This search asks which of 10 crystals of space group P3m1 reaches a volume per atom of 12.484 Å³, with a tolerance of 0.400 Å³. The calculations use PBE+D3(BJ) in CP2K and treat the candidates one by one.

To guide the search, we use the mean atomic mass, which is already known for every candidate and is listed in the following table.

| candidate | mean atomic mass (u) |
|---|---|
| ZnHgPI | 106.0 |
| Hg2AsBr | 139.0 |
| GaIn2As3 | 87.4 |
| MgZn5O6 | 37.3 |
| GaIn3Te4 | 115.6 |
| Hg2TeSe | 151.9 |
| GaIn2Sb3 | 110.8 |
| ZnHgSbI | 128.7 |
| InTlSbN | 113.7 |
| GaIn2P3 | 65.4 |

We can let earlier results guide the search. Among crystals of space group P3m1, those with a higher mean atomic mass have mostly also shown a larger volume per atom.

Our first choice is GaIn2P3. Its volume per atom turns out to be 23.982 Å³.

The result is too high. Following our rule, we turn to MgZn5O6, which has a lower mean atomic mass of 37.3 u, and obtain 12.207 Å³.

Since this result falls within the tolerance, we have found the crystal that matches 12.484 Å³, after two runs.